**Matching a required minimum direct gap among crystals that contain tellurium**

Task: find which of 8 crystals that contain tellurium has a minimum direct gap of 0.98 eV, within 0.03 eV. Minimum direct gap is calculated one candidate at a time with PBE+D3(BJ) in CP2K.

For each candidate, the formation energy is available from earlier calculations. The values are as follows.

```
candidate  structure  formation energy (eV/atom)
Zn4TeS3           Cm                      -0.744
CdPbTeSe        Pmm2                      -0.281
PbBi4Te7       P-3m1                      -0.269
Bi2Te3          R-3m                      -0.246
Sb4Te4SeS         Pm                      -0.162
LaInTe3         P3m1                      -0.848
La4Te3S3         R3m                      -1.769
Cd4TeSeS2         Pm                      -0.533
```

Earlier results for crystals that contain tellurium show that those with a higher formation energy mostly have a smaller minimum direct gap. This guides the choice of the next candidate.

The search starts with PbBi4Te7: minimum direct gap is 0.31 eV.

The result is below target. Next is LaInTe3, with a lower formation energy of -0.848 eV/atom, giving 0.55 eV.

The value is too low. La4Te3S3, whose formation energy is lower at -1.769 eV/atom, gives 0.96 eV.

That meets the target within the tolerance. This crystal is the one sought, and the search ends here.